For CdS (zinc blende), the goal is a minimum direct gap of 1.10 eV within 0.01 eV, and the strain along [111] under uniaxial stress that gives it is sought through PBE+D4 calculations in CP2K. Only the settings 0, +1.2, +2.4 and +3.6 % were available for the runs.

At +1.2 %, the first run yields 1.07 eV. A second run at 0 % is needed, because the value is too low and one point alone does not show the direction. It gives 1.10 eV. With this value inside the tolerance, the search stops after two runs.